Which of 11 crystals that contain lead has a maximum zone-centre phonon frequency without LO shift of 777.27 cm⁻¹, within 30.00 cm⁻¹? Candidates are calculated one at a time, using PBEsol in VASP.

The table lists the mean nearest-neighbour distance for each candidate. The values come from earlier calculations.

| candidate | mean nearest-neighbour distance (Å) |
|---|---|
| SrHf2PbO6 (P4/mmm) | 2.22 |
| Pb3SeO2 (I4/mmm) | 2.53 |
| Ba2PbO4 (I4/mmm) | 2.27 |
| PbCl2 (Pnma) | 2.85 |
| ZrPb3 (I4/mmm) | 3.15 |
| ZnPbS2 (P6_3mc) | 2.45 |
| Sn2PbC3 (P3m1) | 2.19 |
| Sn4PbTe4Se (I4/mmm) | 3.08 |
| TaNi2Pb (Heusler) | 2.68 |
| TiSnPb2O6 (Amm2) | 2.04 |
| MgPb2SeS2 (P-3m1) | 2.83 |

Earlier results for crystals that contain lead show a trend. Those with a larger mean nearest-neighbour distance mostly have a lower maximum zone-centre phonon frequency without LO shift. This guides the choice.

TaNi2Pb is calculated first. It gives 158.44 cm⁻¹.

The value lies below the target. A candidate with a smaller mean nearest-neighbour distance is needed. TiSnPb2O6, at 2.04 Å, gives 769.85 cm⁻¹.

This crystal meets the target of 777.27 cm⁻¹. The search stops.